### Finding the pressure that gives TiSn3Se2S6 (C2) a desired lattice parameter c

At which pressure does the lattice parameter c of TiSn3Se2S6 (C2) come to 7.3625 Å, within 0.0050 Å? We settle this by calculations with PET-OMat-S in UPET. Calculations are available only at the following settings: 0, 0.5, 1 and 1.5 GPa.

The search opens with a run at 0.5 GPa, which gives 7.3967 Å. The value so far is too high. Since pressure usually shortens the lattice parameters, the next setting to try is 1.5 GPa, which gives 7.3360 Å. From a linear estimate based on the last two runs, the target should be reached near 1.06 GPa. The closest setting we can use is 1 GPa, and it yields 7.3652 Å. With that, the target is met within the tolerance, and the search ends.